### How the strain along [100] under uniaxial stress sets the uniaxial stress of Al4CuRu (C2/m)

Using r2SCAN in VASP, we will search for the strain along [100] under uniaxial stress at which the uniaxial stress of Al4CuRu (C2/m) comes to 4.474 GPa, allowing a deviation of 0.600 GPa. In this tutorial, the only settings we can run are -3, -1.5, +1.5 and +3 %.

Starting at −3 %, the result is −7.086 GPa.

So far the value is too low. Since more stretching needs more tensile stress, the next setting should lie on the side this points to, so we try −1.5 %. It gives −3.429 GPa.

Using a straight line through the two latest results, the estimate is about +1.7 %. The closest setting we can use is +1.5 %, and it yields 2.453 GPa.

Next, we draw a straight line through the last two points. It meets the target near +2.5 %, so we run at +3 %, the closest setting, and get 4.382 GPa.

Since this lies within the tolerance, no further runs are needed.